# Which of the crystals that contain calcium reaches the wanted formation energy

This section follows a search through 15 crystals that contain calcium for a formation energy of -0.711 eV/atom, with a tolerance of 0.090 eV/atom, where each candidate was calculated in turn with vdW-DF-C09 in SIESTA. The table below lists the mean nearest-neighbour distance of each candidate, as known from earlier calculations.

| candidate | structure | mean nearest-neighbour distance (Å) |
|---|---|---|
| Ca4ZnCdN4 | Cmmm | 2.131 |
| CaHfPt2 | Amm2 | 2.767 |
| Ca3PbSe4 | Pm-3m | 2.980 |
| CaPbF6 | Fm-3m | 2.111 |
| Ca3SiO | Pm-3m | 2.524 |
| CaPb3Se4 | Pm-3m | 3.047 |
| CaSi2 | R-3m | 2.639 |
| Ca2TiSnO6 | Fm-3m | 2.108 |
| CaZrSnPbO6 | F-43m | 2.221 |
| Ca2TiGeN4 | I-4 | 2.028 |
| CaSi2 | I4_1/amd | 2.565 |
| CaHfSnPbO6 | F-43m | 2.213 |
| Sr4Ca4GeSn3 | Pm | 3.202 |
| SrCaGe | Pnma | 3.098 |
| CaSn3Se2S2 | P4/mmm | 2.945 |

The choice of candidates was guided by a trend seen earlier for crystals that contain calcium: where the mean nearest-neighbour distance is larger, the formation energy is mostly higher as well. For CaSn3Se2S2, the first candidate, the calculated formation energy is -1.021 eV/atom. Since the result lies below the target, the next candidate has a larger mean nearest-neighbour distance. It is CaPb3Se4, at 3.047 Å, and it gives -1.009 eV/atom. As the result falls short of the target, Sr4Ca4GeSn3, with a larger mean nearest-neighbour distance of 3.202 Å, is calculated next and gives -0.796 eV/atom. This is the crystal that was sought, and the search ends here.